Which of 9 single layers has an in-plane Young's modulus of 91.61 N/m, within 2.00 N/m? The in-plane Young's modulus is calculated with PBEsol+D3(BJ) in GPAW 26.7.0, one candidate at a time. Values of the mean nearest-neighbour distance, taken from earlier calculations, are listed for all candidates.

```
candidate  mean nearest-neighbour distance (Å)
Al2TeSe                                 2.5353
As                                      2.4571
Ga2TeSe                                 2.4896
P                                       2.2163
In2TeSe                                 2.7087
BN                                      1.4444
Sb                                      2.8327
BSb                                     2.1279
HgSnSe2                                 2.6574
```

For single layers, earlier results link a larger mean nearest-neighbour distance to a lower in-plane Young's modulus in most cases. The choice follows this rule. The first candidate is Ga2TeSe, with an in-plane Young's modulus of 66.08 N/m. The value lies below the target, so As is chosen for its smaller mean nearest-neighbour distance, 2.4571 Å. It yields 41.73 N/m. Contrary to the rule of thumb, the result for As moved away from the target, which shows that mean nearest-neighbour distance is not all that counts. Since the result is below the target, a crystal with a smaller mean nearest-neighbour distance comes next. P, at 2.2163 Å, gives 56.41 N/m. The value falls short of the target, so the next candidate has a smaller mean nearest-neighbour distance. BSb, at 2.1279 Å, gives 90.80 N/m. This meets the target within the tolerance, so the search ends here with this crystal.